## Screening crystals that contain sodium by band gap

Our target is a band gap of 0.552 eV, within 0.060 eV, among 11 crystals that contain sodium. The band gap is calculated one crystal at a time with vdW-DF-cx in SIESTA 5.4.2. The geometries come from an earlier relaxation with PBEsol. The table below gives the mean atomic mass of each candidate, which is known beforehand.

| candidate | structure | mean atomic mass (u) |
|---|---|---|
| NaAgH2O2 | Pma2 | 27.48 |
| KNaNiF4 | I4mm | 28.11 |
| NaZnAs | P4/nmm | 54.43 |
| CsNaGeCl6 | F-43m | 49.03 |
| Ba3NaN | P6_3/mmc | 89.80 |
| NaYCu5Ir5 | Cmm2 | 115.89 |
| NaLa2FeO6 | R-3 | 45.26 |
| NaAs | P2_12_12_1 | 48.96 |
| NaYAu5Ir5 | Cmm2 | 171.49 |
| CsNaNiF4 | I4mm | 41.51 |
| NaMo6Se8 | R-3 | 82.03 |

Earlier results give a guide for crystals that contain sodium: when the mean atomic mass is higher, the band gap is mostly smaller.

The first candidate, NaYCu5Ir5, comes out at 0.000 eV. The value is too low. Going to a lower mean atomic mass, the next candidate is NaMo6Se8 at 82.03 u, giving 0.000 eV. Too low, so we move to a lower mean atomic mass and try CsNaNiF4 (41.51 u), which gives 0.500 eV. This is the crystal we were looking for, found after three runs.